# Finding the biaxial strain in the (001) plane that gives Ta2O5 (Pmmn) the volume per atom I want

Which biaxial strain in the (001) plane brings the volume per atom of Ta2O5 (Pmmn) to 14.33 Å³, within 0.03 Å³, can be answered with PET-OMat-S calculations in UPET, and that is what was done here. Runs are only possible at 0, +0.75, +1.5 and +2.25 %, so the answer has to come from one of those settings.

A first calculation at +2.25 % comes out at 14.74 Å³.

Because stretching a crystal usually gives it more volume, a result that is too high points toward +0.75 %. Running that setting gives 14.34 Å³. That is within the tolerance of the target, so the search stops here.